## Finding the pressure that gives Co3PtSiS2 (R-3m) the maximum atomic spin moment I want

To find the pressure at which Co3PtSiS2 (R-3m) has a maximum atomic spin moment of 0.60 μB (within 0.01 μB), I ran a series of PBE calculations with VASP. Before these calculations, all structures had been relaxed with PBEsol. Keep in mind that the available settings are limited to 0, 5, 10, 15 and 20 GPa.

At 0 GPa, the first result is 0.73 μB.

The first run used the setting at the very end of the range, and its result was too high, so the search continued with the settings on the only side left, beginning with 10 GPa. It gave 0.60 μB. That is within the tolerance of the target, so the search stops here.